Using r2SCAN in GPAW 26.7.0, we looked for the biaxial strain in the (0001) plane at which the mean nearest-neighbour distance of Zr2NbO6 (P-3m1) comes to 2.166 Å, allowing a deviation of 0.001 Å. Calculations are available only at 0, +1.2, +2.4 and +3.6 %, so the answer is limited to these settings.

We started at 0 %, which gives 2.169 Å.

With the first run at an extreme setting giving too high a value, there was only one way to go, and +1.2 % was run next, giving 2.166 Å.

The target, 2.166 Å, is thus reached within the tolerance after two runs, and the search ends.